The question here concerns FeCuO2 (C2/m): for what biaxial strain in the (001) plane is its maximum atomic spin moment equal to 3.561 μB, within 0.010 μB? I address it with PBEsol, as implemented in VASP 6.6.1. Calculations are available only at the following settings: -1.2, 0, +1.2 and +2.4 %.

The run at +2.4 %, with which I began, gives 3.614 μB. I began at one end of the range of settings, and the result there was too high. All remaining candidates lie on the opposite side, so the second run uses +1.2 %. It gives 3.558 μB. With this result inside the tolerance, no further runs are needed. The search took two runs. If I interpolate between the runs, the value 3.561 μB itself corresponds to about +1.26 %.